## Crystals that contain lead screened for minimum direct gap

I used vdW-DF-cx in SIESTA 5.4.2 to find which of 10 crystals that contain lead reaches a minimum direct gap of 0.721 eV. The tolerance was 0.080 eV, and each run covered one candidate. Earlier calculations give the volume per atom of each candidate. Here they are:

```json
[
  {"candidate": "ZrTiPb2O6", "structure": "R3m", "volume per atom (Å³)": 13.352},
  {"candidate": "PbIF", "structure": "P4/nmm", "volume per atom (Å³)": 26.067},
  {"candidate": "CsPbF3", "structure": "cubic perovskite", "volume per atom (Å³)": 22.802},
  {"candidate": "TiSnPb2O6", "structure": "Pmm2", "volume per atom (Å³)": 13.441},
  {"candidate": "Hg2Pb3Se5", "structure": "C2/m", "volume per atom (Å³)": 26.785},
  {"candidate": "ZrSnPb2O6", "structure": "I4mm", "volume per atom (Å³)": 14.300},
  {"candidate": "MgPbO2", "structure": "P4/nmm", "volume per atom (Å³)": 18.063},
  {"candidate": "Hg2Pb3S5", "structure": "C2/m", "volume per atom (Å³)": 24.047},
  {"candidate": "ZrHfPb2O6", "structure": "I4mm", "volume per atom (Å³)": 14.337},
  {"candidate": "ZnPbS2", "structure": "P-6m2", "volume per atom (Å³)": 27.264}
]
```

Earlier results for crystals that contain lead show that those with a larger volume per atom mostly have a smaller minimum direct gap. I used that to choose among the candidates.

The search began with MgPbO2. That gives 1.650 eV. The value is too high. Next came Hg2Pb3S5, with a larger volume per atom of 24.047 Å³. That gives 0.758 eV. That matches the target of 0.721 eV. The search ends with this crystal, after two runs.